**Target formation energy in crystals that contain barium**

Using PBEsol in VASP 6.6.1, the formation energy is calculated for candidates from 13 crystals that contain barium in turn until one lies within 0.10 eV/atom of -3.01 eV/atom.

The mean nearest-neighbour distance of each candidate is known from earlier calculations and is listed below.

```
candidate    structure  mean nearest-neighbour distance (Å)
BaNaRePbO6       F-43m                                2.123
BaSr2Ti3O9        Cmmm                                2.114
BaZrNbPbO6        Pmmm                                2.201
BaSr2Ti3O9      P4/mmm                                2.114
BaZrHfPbO6        Pmmm                                2.241
Ba4Se3O          Pm-3m                                3.186
Ba2ZnWS6         Fm-3m                                2.574
Rb2BaMgP2O8      P-3m1                                1.851
BaLi2GeSe4       I-42m                                2.542
Ba2MgInSiGe         Cm                                2.950
Ba2SnPbO6         I4/m                                2.215
Ba2Si3Ge           P-1                                2.679
BaHf2PbO6         Pmm2                                2.180
```

Among crystals that contain barium, a larger mean nearest-neighbour distance has mostly gone with a higher formation energy in earlier results. The choice of candidates follows this trend. The search starts with Ba4Se3O, which gives -2.01 eV/atom. To bring the value down, Ba2MgInSiGe is calculated next, with a smaller mean nearest-neighbour distance of 2.950 Å. It yields -0.41 eV/atom. Against the trend, Ba2MgInSiGe moves the result away from the target. The search continues, with mean nearest-neighbour distance treated as a guide rather than a rule. Since the value is above the target, a crystal with a smaller mean nearest-neighbour distance is chosen next. This is BaSr2Ti3O9 (Cmmm) (2.114 Å), which gives -3.26 eV/atom. Joining the two most recent results by a straight line indicates a mean nearest-neighbour distance of about 2.187 Å. Among those left, BaHf2PbO6 (2.180 Å) lies nearest and gives -3.07 eV/atom. This crystal is the one that was looked for, and the search ends here.